Screening crystals of space group P4/mmm by maximum zone-centre phonon frequency without LO shift

Among 12 crystals of space group P4/mmm, I looked for one with a maximum zone-centre phonon frequency without LO shift of 379.1 cm⁻¹, within 30.0 cm⁻¹. I calculated the maximum zone-centre phonon frequency without LO shift with PET-MAD-S 1.6 in UPET, one candidate at a time. The table below lists the volume per atom of each candidate, taken from earlier calculations.

| candidate | volume per atom (Å³) |
|---|---|
| InAuSn2 | 23.6 |
| HfWO4 | 10.3 |
| Al5RhW2 | 14.9 |
| SiPbB12 | 10.2 |
| NbVC2 | 10.3 |
| Y2GaInN4 | 13.2 |
| Sn6TeSe2S3 | 27.1 |
| NaLiCl2 | 19.6 |
| Sr2LuVO6 | 13.1 |
| Sr2AsH | 26.3 |
| CsMg4AsN2 | 19.9 |
| TiNbCN | 10.5 |

The choice of candidates follows earlier results for crystals of space group P4/mmm: there, those whose volume per atom is larger mostly have a maximum zone-centre phonon frequency without LO shift that is lower.

I started with HfWO4, whose maximum zone-centre phonon frequency without LO shift came out as 680.3 cm⁻¹. Since the result was too high, the next candidate needed a larger volume per atom. I chose Al5RhW2, with 14.9 Å³, and got 371.4 cm⁻¹. Since this result is within the tolerance, I stopped here. This is the crystal the search was for.